In this example we had 11 crystals of space group R-3m and wanted to find one with a minimum direct gap of 5.094 eV, within 0.200 eV. We calculated the minimum direct gap with PW91 in GPAW, one candidate at a time. Before these calculations, the crystal structures had been relaxed with PBEsol.

The table below lists the mean atomic mass of each candidate, which was already known before the search.

\begin{tabular}{lr}
\hline
candidate & mean atomic mass (u) \\
\hline
CaMgO2 & 24 \\
LiYTe2 & 88 \\
LiSbTe2 & 96 \\
MgZnO2 & 30 \\
CsMgCl3 & 53 \\
GaIn3Cd2O8 & 55 \\
LuSeF & 91 \\
LiScTe2 & 77 \\
MgSiN2 & 20 \\
AlIn3Cd2O8 & 52 \\
CsCdCl3 & 70 \\
\hline
\end{tabular}

Our choice was guided by earlier results for crystals of space group R-3m. In those, a higher mean atomic mass had mostly come with a smaller minimum direct gap.

1. We started with AlIn3Cd2O8. Its minimum direct gap was 1.248 eV.
2. Since the value was too low, the next candidate needed a lower mean atomic mass. We took MgSiN2 (20 u), which gave 5.233 eV.

That was close enough, and we had found the crystal we were after.